For SiGeN2O (Cm), we are looking for the biaxial strain in the (001) plane that gives a band gap of 3.60 eV within 0.01 eV. Each run is a PBEsol calculation in GPAW. Only -1.5, -1, -0.5 and 0 % are open to us as settings for the runs.

We started at −0.5 % and got 3.66 eV. Too high so far. To see which way the value moves, we ran a second point at −1 % and got 3.72 eV.

A straight line through the last two runs reaches the target at about 0.00 %. The nearest setting we can use is 0 %, which gives 3.60 eV. This is close enough to the target of 3.60 eV, and we stop after three runs.